This memo tracks a search over 9 crystals of space group P3m1. Target bulk modulus: 42.01 GPa, within 2.00 GPa. Runs use SevenNet-0+D3(BJ) in SevenNet, one crystal at a time. The candidates and their volume per atom, as found in earlier calculations, are as follows.

| candidate | volume per atom (Å³) |
|---|---|
| Ga2Tl2TeSe3 | 29.016 |
| Ga4Te2SeS | 26.190 |
| MgZnCd2O4 | 14.237 |
| GaTlSeS | 25.271 |
| MgZnCd2Se4 | 26.467 |
| AlGa3In2P6 | 21.850 |
| MgZnCd2S4 | 22.981 |
| Bi5SbSe6 | 28.999 |
| Bi5AsTe3Se3 | 30.098 |

The choice follows a trend seen in earlier results. For crystals of space group P3m1, those with a larger volume per atom mostly have a lower bulk modulus.

1. Start: MgZnCd2O4, with a bulk modulus of 108.22 GPa.
2. Too high. We choose MgZnCd2Se4, with a larger volume per atom of 26.467 Å³. It gives 49.95 GPa.
3. A linear estimate puts the target at about 28.133 Å³ in volume per atom. The nearest candidate left is Bi5SbSe6, with 28.999 Å³. Result: 42.00 GPa.

This is the crystal that was looked for. The search ends after three runs.